This workflow searches 12 crystals of space group Cmmm for a band gap of 1.88 eV, accepting results within 0.07 eV. Each candidate is calculated in turn with optB88-vdW in SIESTA 5.4.2.

For reference, the table below lists the volume per atom of every candidate, taken from earlier calculations.

| candidate | volume per atom (Å³) |
|---|---|
| Zn2GeO4 | 10.9 |
| LiTa2AgS6 | 20.1 |
| Zn2SiO4 | 10.0 |
| Sc2AlInN4 | 11.3 |
| TiSiO4 | 9.4 |
| Zn2PbO4 | 13.2 |
| YOs2ReSi2 | 16.7 |
| ZrTi2TaSi4 | 16.2 |
| Zn2SnO4 | 12.3 |
| TiBr2F2 | 24.4 |
| ScAl2InN4 | 10.7 |
| Ta2O5 | 14.0 |

For crystals of space group Cmmm, earlier calculations indicate that a smaller band gap mostly accompanies a larger volume per atom. The candidates are ranked accordingly. The search starts with ZrTi2TaSi4. Its band gap comes out at 0.00 eV. The last result is short of the target, so the search moves to Zn2SiO4, which has a smaller volume per atom (10.0 Å³). It returns 1.84 eV. This crystal meets the target of 1.88 eV, which concludes the search after two runs.